Goal: find among 9 crystals that contain nickel a crystal whose shear modulus is 45.0 GPa, within 0.9 GPa. Each candidate was calculated separately with SevenNet-0 in SevenNet. Each candidate's volume per atom had been calculated earlier. These values are given below.

```
candidate	volume per atom (Å³)
MnFeNiPd (P4mm)	13.040
Ni3Pd2PtIr2Si4 (Pm)	13.274
Mg4Zn3NiO8 (P3m1)	12.235
VNiPt (Imm2)	13.052
CoNiRu2Si4 (Cmmm)	12.036
Co3Ni3Ru2 (P4mm)	11.542
HfCoNiSi2 (C2)	13.520
NiPtSiGe (Pmn2_1)	14.518
CoNi3Pt8 (Pm-3m)	15.874
```

Earlier results had shown that, for crystals that contain nickel, the volume per atom and shear modulus mostly move in opposite directions, a larger volume per atom going with a lower shear modulus. This informed the choice.

The search began with VNiPt. Its shear modulus was 49.2 GPa. This was too high, so a crystal with a larger volume per atom came next: HfCoNiSi2, whose volume per atom is 13.520 Å³. It gave 45.3 GPa. The result was within the tolerance, and the search ended with this crystal.